Which share of Sn replaced by Si gives GeSn (Fmmm) the wanted lattice parameter a

Using MACE 0.3.16 with MACE-MPA-0, runs for GeSn (Fmmm) at different values of share of Sn replaced by Si are made until the lattice parameter a comes within 0.0200 Å of 5.1713 Å. Runs can be done at 0, 25, 50, 75 and 100 % only.

At 50 %, the first calculation returns 5.3004 Å. The value lies above the target. Since one run cannot tell which direction helps, a second is made at 25 %, with 5.4307 Å.

The target should fall at about 75 %, going by a straight line through the last two runs. 75 % is the nearest available choice and gives 5.2566 Å. Drawing a straight line through the two latest results puts the target at about 99 %, so 100 % is used as the nearest available setting. Result: 5.1614 Å. That is within tolerance, so the search stops here.

Below is the full list of runs, kept in the order in which they were done.

| share replaced (%) | a (Å) |
|---|---|
| 50 | 5.3004 |
| 25 | 5.4307 |
| 75 | 5.2566 |
| 100 | 5.1614 |